Which of 11 films with (11-20) faces has a surface energy of 1.94 J/m², within 0.07 J/m²? To answer this, we run SevenNet-0 calculations in SevenNet, one candidate at a time.

The following table shows the mean nearest-neighbour distance of the candidates, which earlier calculations provide.

<table>
<tr><th>candidate</th><th>crystal structure</th><th>film</th><th>mean nearest-neighbour distance (Å)</th></tr>
<tr><td>B2SbP(11-20)</td><td>P3m1</td><td>8.7 Å</td><td>2.0114</td></tr>
<tr><td>TiTaCN(11-20)</td><td>R3m</td><td>9.2 Å</td><td>2.0754</td></tr>
<tr><td>GaAlN2(11-20)</td><td>P3m1</td><td>9.5 Å</td><td>1.8767</td></tr>
<tr><td>Al2InSb2As(11-20)</td><td>P3m1</td><td>4.4 Å</td><td>2.5854</td></tr>
<tr><td>Cd5Te4S(11-20)</td><td>R3m</td><td>9.0 Å</td><td>2.7230</td></tr>
<tr><td>Al4SbAs2P(11-20)</td><td>R3m</td><td>8.2 Å</td><td>2.4293</td></tr>
<tr><td>Mg2ZnCdO4(11-20)</td><td>R-3m</td><td>4.6 Å</td><td>2.0936</td></tr>
<tr><td>LiBiO3(11-20)</td><td>R-3c</td><td>8.1 Å</td><td>1.9786</td></tr>
<tr><td>CeNiAs(11-20)</td><td>P6_3/mmc</td><td>4.0 Å</td><td>2.4437</td></tr>
<tr><td>Al3Ni(11-20)</td><td>R-3m</td><td>7.0 Å</td><td>2.4869</td></tr>
<tr><td>Cu2TeSe(11-20)</td><td>P-6m2</td><td>8.1 Å</td><td>2.5265</td></tr>
</table>

Earlier results for films with (11-20) faces show that those with a larger mean nearest-neighbour distance mostly have a lower surface energy. I use this to guide the choice.

We begin the search with B2SbP(11-20). Its surface energy comes out as 0.60 J/m². To raise the result, we look for a crystal with a smaller mean nearest-neighbour distance. GaAlN2(11-20), at 1.8767 Å, gives 1.91 J/m². That is close enough to 1.94 J/m², and the search ends with this crystal.